The goal is a strain normal to the plane of -0.738 % for Ba3CaRu2O9 (P-3m1), give or take 0.200 %. The question is what biaxial strain in the (0001) plane gets there. We use PBEsol calculations in Quantum ESPRESSO 7.5 to find out. Runs were possible at a fixed set of settings only. These were -2, -1, +1 and +2 %.

We start at +2 %. The result is -1.558 %. The search tries +1 % next and gets -0.808 %. The reason for this choice is simple. The value was too low, and a crystal that is stretched in a plane usually gets thinner across it. That meets the target of -0.738 %, so the search is over.